## Tuning the transverse strain of K4SeS (R-3m) by strain along [0001] under uniaxial stress

Target: a transverse strain of 0.249 % for K4SeS (R-3m), to within 0.050 %. Variable: strain along [0001] under uniaxial stress. Calculations: PBEsol, Quantum ESPRESSO 7.5. Calculations are available only at -1.6, -0.8, +0.8 and +1.6 %.

The search begins at +0.8 % with a result of -0.239 %. The result is too low. The next setting, -1.6 %, was taken on the side indicated by the fact that a crystal that is stretched in one direction usually shrinks across it. It gave 0.515 %.

By a linear estimate from the two latest runs, the target lies at about -0.75 %. The run is made at -0.8 %, the nearest possible setting, and gives 0.255 %. This meets the target within the tolerance. No further runs were made.